### Selecting one of the crystals that contain tellurium by its density

The search covers 15 crystals that contain tellurium. The goal is a density within 0.200 g/cm³ of 4.755 g/cm³, computed with LDA in CP2K for one candidate after another. The following table gives the mean atomic mass, already known, for each candidate.

| candidate | mean atomic mass (u) |
|---|---|
| SnPb3TeSe2S (Pmmm) | 132 |
| Ga2Tl2Te3Se (Fmm2) | 126 |
| MnFeTe2 (P-4m2) | 91 |
| Bi5SbTe9 (Cm) | 154 |
| ZnHg3TeSe2S (Pm) | 123 |
| Al4P2TeSe (Fmm2) | 47 |
| MoTeSe (Pm) | 101 |
| InAgTeSe (P1) | 107 |
| MoTeSe (Cm) | 101 |
| Mg4Te3Se (P-4m2) | 70 |
| ZrMoTe4 (P-6m2) | 116 |
| Ge2TeSe (R-3m) | 88 |
| AlBiSb2Te6 (R3m) | 125 |
| In2Sb2Te3Se3 (R3m) | 109 |
| Y2Te2S (R-3m) | 93 |

Earlier results for crystals that contain tellurium show that those with a higher mean atomic mass mostly have a higher density. This guides the choice.

1. The search starts with SnPb3TeSe2S, which yields 8.070 g/cm³.
2. The last result is above the target, so Mg4Te3Se follows, whose mean atomic mass of 70 u is lower. It yields 3.726 g/cm³.
3. A straight line through the last two results puts the target at a mean atomic mass of about 85 u. Of the remaining candidates, Ge2TeSe comes nearest (88 u) and gives 6.305 g/cm³.

No untried candidate has a mean atomic mass between 70 u and 88 u, which is where the results and the search rule place the wanted crystal. The search therefore stops here. Of all results, the one for Mg4Te3Se came closest, with 3.726 g/cm³.